### GaSe (single layer): mean nearest-neighbour distance controlled by share of Se replaced by S

At which share of Se replaced by S does GaSe (single layer) attain a mean nearest-neighbour distance of 2.479 Å, to within 0.005 Å? This was determined from PBE calculations performed with GPAW 26.7.0. Calculations are available only at the following settings: 0, 16.7, 66.7, 83.3 and 100 %.

The search started at 66.7 % with a result of 2.393 Å.

This is too low, and since the direction of change is not yet known, a second run was made at 0 %. It gives 2.479 Å. This agrees with the target of 2.479 Å within the tolerance, and the search ends after two runs.